# Target maximum zone-centre phonon frequency without LO shift in crystals of space group P-4m2 that contain phosphorus

Among 14 crystals of space group P-4m2 that contain phosphorus, the target is a maximum zone-centre phonon frequency without LO shift of 751 cm⁻¹ to within 10 cm⁻¹. Calculations use PET-OMAD-S in UPET and treat one candidate at a time. Earlier calculations give the bulk modulus of each candidate, listed below.

| candidate | bulk modulus (GPa) |
|---|---|
| AlGa3P4 | 79 |
| GaInP2 | 71 |
| Ga2SbP | 61 |
| In2PN | 91 |
| Ga3InB2P6 | 98 |
| In6SbAs2P3 | 55 |
| InB3P4 | 126 |
| Al4AsP3 | 79 |
| AlInP2 | 73 |
| InBP2 | 100 |
| AlIn3P4 | 70 |
| AlBP2 | 111 |
| GaIn3P4 | 69 |
| Al2PN | 123 |

For crystals of space group P-4m2 that contain phosphorus, earlier results indicate that the maximum zone-centre phonon frequency without LO shift is mostly higher where the bulk modulus is higher. The choice of candidates follows this trend.

First, Al2PN is calculated. Its maximum zone-centre phonon frequency without LO shift is 533 cm⁻¹. Below target, so the search moves to InB3P4, with a higher bulk modulus (126 GPa), and obtains 747 cm⁻¹. This value matches the target of 751 cm⁻¹ within the tolerance, so the search ends with this crystal.